Among 15 crystals that contain carbon, we look for one whose density comes to 6.01 g/cm³, allowing 0.50 g/cm³. The density is obtained with PBE in VASP, candidate by candidate.

The table below lists the mean atomic mass of each candidate, which is already known.

```
candidate     structure  mean atomic mass (u)
SiC              I4/mmm                  20.0
Hf4C3            P6/mmm                 107.1
Ta2C3              R-3m                  79.6
Si5C              P-62m                  25.4
Y4C3              Pm-3m                  56.0
Ge4BC3           Pmn2_1                  42.2
SmGaC              P4mm                  77.4
Mn2C             P4/mmm                  40.6
W5C               P-6m2                 155.2
Zr2C           P4_2/mnm                  64.8
Si4C3              P3m1                  21.2
Hf4C3             I-43m                 107.1
B6C              P4/mmm                  11.0
Pt2C       antifluorite                 134.1
Sc3C         Cu3Au type                  36.7
```

For crystals that contain carbon, earlier results link a higher mean atomic mass to a higher density in most cases. The choice of the next candidate follows this rule. The search starts with Sc3C. Its density is 3.75 g/cm³. Below the target as it is, this result calls for a crystal with a higher mean atomic mass. The choice falls on Y4C3, with 56.0 u, which gives 5.00 g/cm³. A straight line through the last two results puts the target at a mean atomic mass of about 71.6 u. Of the crystals left, SmGaC comes nearest, at 77.4 u, and gives 6.34 g/cm³. This crystal is the one sought, and the search ends after three runs.